The volume per atom of TiO2 (Fd-3m) is to be brought to 24.655 Å³ (tolerance 0.007 Å³) by varying the strain along [001] under uniaxial stress. Each run uses PBE in VASP 6.6.1. Runs can be set up at -2.4, -1.6, -0.8 and 0 %. Intermediate settings are not possible.

First run at 0 %: 24.731 Å³.

Value too high at this point. Because stretching a crystal usually gives it more volume, the correction points toward -0.8 %. Run at -0.8 %: 24.704 Å³.

The last two runs, joined by a straight line, put the target near -2.25 %. At -2.4 %, the nearest setting, the result is 24.642 Å³.

The target lies between the results at -2.4 % and -0.8 %. Next run at -1.6 %, between them: 24.675 Å³.

The target 24.655 Å³ falls between the results of the neighbouring settings -2.4 % and -1.6 %. Neither is within tolerance. Best available: -2.4 %, 24.642 Å³. By linear interpolation the target would be reached near -2.08 %.